Among 11 films that contain lead, we looked for a crystal whose ionisation energy came to 5.654 eV, to within 0.090 eV, running HSE06@PBE in GPAW 26.7.0 for one candidate at a time. We did not relax the structures in these runs. That had been done beforehand with PBEsol. Earlier calculations had already given us the band gap of all the candidates. They are listed here.

| candidate | crystal structure | film | band gap (eV) |
|---|---|---|---|
| Pb3TeSeS(11-20) | P3m1 | 4.3 Å | 2.07 |
| SnPbSe2(110) | – | 9 Å, Sn at the surface | 1.35 |
| Pb3TeSe2(010) | P2_1/m | 8.8 Å | 1.38 |
| Ge2SnPb3Te6(110) | – | 10 Å, Ge at the surface | 0.64 |
| Sn2PbTe2Se(11-20) | P3m1 | 8.8 Å | 0.98 |
| SrPbF4(11-20) | R-3m | 4.1 Å | 6.48 |
| MgPbSe2(110) | – | 9 Å, Mg at the surface | 1.75 |
| Sn2PbO3(010) | P2_1/m | 5.9 Å | 1.62 |
| CdPb3Te4(100) | C2/m | 7.3 Å | 0.77 |
| SnPbTeSe(11-20) | R3m | 6.6 Å | 0.69 |
| PbClF(100) | P4/nmm | 6.1 Å | 4.34 |

For films that contain lead, earlier results suggested that when the band gap was larger, the ionisation energy was mostly higher too. That steered the choice.

The first candidate was Ge2SnPb3Te6(110), and its ionisation energy came out as 4.644 eV. To bring the value up, the next pick had a larger band gap. It was Pb3TeSeS(11-20), whose band gap was 2.07 eV, and the result was 5.191 eV. With the result below the target, we chose PbClF(100), which had a larger band gap at 4.34 eV, and got 6.970 eV. We stopped the search without a match. Going by the rule that guided it and what we had already computed, the band gap had to land between 2.07 eV and 4.34 eV to reach 5.654 eV. No candidate we hadn't tried yet sat in that window. Of everything we ran, Pb3TeSeS(11-20) came closest, with 5.191 eV.